Looking through point defects in crystals that contain platinum for the right defect formation energy

The question was which of 8 point defects in crystals that contain platinum has a defect formation energy of 1.141 eV, within 0.080 eV. I calculated the defect formation energy one candidate at a time with LDA in the unnamed code.

Here is the maximum shift of a host atom for each candidate, taken from earlier calculations:

```
candidate   crystal structure                                                                   defect  max. shift of a host atom (Å)
PdPtSiGe                   Pm               Ge vacancy (next to 2 Pd, 4 Pt and 2 Si), cell of 31 atoms                           0.11
Cu4Pt                    R-3m                                             Pt vacancy, cell of 34 atoms                           0.05
Fe3CoNiPt                P3m1  Co-on-Fe antisite (next to 3 Co, 6 Fe, 3 Ni and 2 Pt), cell of 36 atoms                           0.01
MnCoNi3Pt3              P-4m2  Pt-on-Ni antisite (next to 2 Co, 2 Mn, 2 Ni and 6 Pt), cell of 32 atoms                           0.06
Pt2SiGe                Pmc2_1               Pt vacancy (next to 4 Ge, 4 Pt and 2 Si), cell of 31 atoms                           0.26
BaPtP                   P2_13                                             Pt vacancy, cell of 23 atoms                           0.13
Nb2PtIrMo4                 Pm                               Nb vacancy (site 1 of 2), cell of 31 atoms                           0.15
HgPt2Se3                P-3m1                                             Hg vacancy, cell of 35 atoms                           0.05
```

Earlier results for point defects in crystals that contain platinum show that those with a larger maximum shift of a host atom mostly have a higher defect formation energy as well, so I used that to guide the choice.

1. Starting with the Pt vacancy in BaPtP, I got a defect formation energy of 2.110 eV.
2. To bring the value down, I chose the Hg vacancy in HgPt2Se3, with a smaller maximum shift of a host atom of 0.05 Å, and it gave 1.123 eV.

That puts it within the tolerance, so I stopped the search with this crystal.